For LiCu2Si (Heusler), we look for the pressure at which the volume per atom comes to 10.73 Å³, within 0.07 Å³. Each run is a calculation with PBEsol in VASP. Calculations are available only at the following settings: 0, 5, 10, 15 and 20 GPa.

A first run at 0 GPa yields 11.50 Å³. The value so far is too high. Since pressure lowers the volume per atom, the next setting should lie on the side this indicates, so we try 10 GPa. It gives 10.70 Å³. That is close enough to 10.73 Å³, and the search stops after two runs.